One of 12 crystals of two elements is to be identified whose density comes to 9.261 g/cm³, within 0.400 g/cm³. The candidates are calculated in turn with PET-OMat-S in UPET.

The following table lists the candidates together with the mean atomic mass of each, already known.

| candidate | structure | mean atomic mass (u) |
|---|---|---|
| HfB12 | Fm-3m | 24 |
| RhTe | NiAs type | 115 |
| Si7Ge3 | R3m | 41 |
| SiO2 | P4_12_12 | 20 |
| Na2Se | antifluorite | 42 |
| Al7Co | P2/m | 31 |
| InMo | P4/nmm | 105 |
| TaNb | CsCl type | 137 |
| CuPt | R-3m | 129 |
| AgMo | P2_1/m | 102 |
| PdBi | NiAs type | 158 |
| InPd3 | I4/mmm | 109 |

The selection relies on a trend found earlier for crystals of two elements: a higher mean atomic mass mostly accompanies a higher density. Starting with Na2Se, one obtains 2.576 g/cm³. This is too low, so a crystal with a higher mean atomic mass is taken next: RhTe, with a mean atomic mass of 115 u. It gives 9.415 g/cm³. Since this crystal matches the target of 9.261 g/cm³, the search concludes with it.